Which of 13 crystals of space group C2 has an effective electron mass of 0.178 mₑ, within 0.030 mₑ? The effective electron mass is calculated with PBEsol in VASP, one candidate at a time. The table below lists the band gap of every candidate, taken from earlier calculations.

| candidate | band gap (eV) |
|---|---|
| Zn4SiSn3P8 | 1.1 |
| ZnGe3O7 | 2.2 |
| Sc3InB2N6 | 0.7 |
| Hf3Si3N8 | 1.7 |
| AlGaAg2Se2S2 | 1.1 |
| AlB2BiO6 | 4.1 |
| Cd2SiGeAs2P2 | 0.7 |
| Ge2SnO6 | 2.6 |
| AlAgSiTe2Se2 | 1.4 |
| Zn3SiGe2P6 | 0.3 |
| ZrSi4GeO12 | 4.7 |
| Si2Se3S | 2.3 |
| BaSrC4S4N4 | 3.7 |

For crystals of space group C2, earlier results show that band gap and effective electron mass mostly rise together: a larger band gap usually means a larger effective electron mass. The choice follows from this. Our first choice is Hf3Si3N8, and its effective electron mass is 0.621 mₑ. Too high. A smaller band gap should help, so the next candidate is Zn3SiGe2P6, with a band gap of 0.3 eV. It gives 0.178 mₑ. Since this result lies within the tolerance, this crystal is the one sought.